### A wanted density for Sn3N4 (P31c), reached by changing the strain along [1-100] under uniaxial stress

The density of Sn3N4 (P31c) should reach 5.603 g/cm³ within 0.005 g/cm³. The strain along [1-100] under uniaxial stress is varied to find the point. Method: SevenNet-l3i5, program: SevenNet. The available settings are -2.4, -1.2, 0, +1.2 and +2.4 %. No others can be run.

Run 1, at 0 %: 5.578 g/cm³. The value so far is too low. It is known that stretching a crystal usually lowers its density. So the next setting is -2.4 %. It gives 5.628 g/cm³. By a straight line through the last two results, the target lies near -1.2 %. -1.2 % is the closest setting available. It yields 5.602 g/cm³. The value is within the tolerance. The target was 5.603 g/cm³. Runs made: three runs.